### The lattice parameter a of BN (wurtzite) as a function of share of N replaced by P

At what share of N replaced by P does BN (wurtzite) attain a lattice parameter a of 3.2079 Å, to within 0.0300 Å? Calculations with GFN1-xTB in tblite are used to answer this. Calculations are available only at the following settings: 0, 25, 50, 75 and 100 %.

At 75 %, the initial calculation yields 3.0736 Å. This is below the target, and a single run does not show in which direction to move. A second run is therefore made at 100 %, giving 3.2204 Å. This agrees with the target of 3.2079 Å within the tolerance, and the search ends after two runs.